## Choice of biaxial strain in the (001) plane for a target density in Be5Al4Fe2 (C2/m)

Problem: at which biaxial strain in the (001) plane does the density of Be5Al4Fe2 (C2/m) reach 3.473 g/cm³, within 0.009 g/cm³? Calculations with PET-OMat-S in UPET answer this. Admissible settings: -1.2, 0, +1.2 and +2.4 %. No intermediate values can be computed.

At 0 %, the first run yields 3.537 g/cm³. The value so far is too high. Since stretching a crystal usually lowers its density, the next run uses +1.2 %. It gives 3.477 g/cm³. This meets the target 3.473 g/cm³ within the tolerance. The search ends, having taken two runs.